At which biaxial strain in the (100) plane does the in-plane stress of BiSbAs2O10 (P-1) come to 2.0 GPa, within 0.2 GPa? We answer this with PBE calculations in VASP. Calculations can be run at -2, -1, +1 and +2 % and at no other settings.

The first run, at +2 %, gives 2.5 GPa.

So far the result is too high, and more stretching needs more tensile stress. The search therefore moves to +1 %, giving 1.3 GPa. The search ends without a match. Between the neighbouring settings +1 % and +2 % the result crosses 2.0 GPa, but neither falls within tolerance. +2 % comes closest, with 2.5 GPa, and a straight line between the two gives about +1.6 %.